Runs in SIESTA with PW91 are used to find the share of In replaced by Al at which the mean nearest-neighbour distance of YIn3N4 (R-3m) comes to 2.294 Å, to within 0.010 Å. The available settings are 0, 33.3, 50, 83.3 and 100 %, and no others.

At 0 %, the first calculation gives 2.390 Å. 50 % comes next and gives 2.244 Å. The opening run, made at the end of the range, came out too high, which left only one direction to search. A straight line through the two latest points meets the target at roughly 33 %. Next is 33.3 %, the nearest available, giving 2.294 Å. This lies close enough to the target of 2.294 Å, and the search stops after three runs.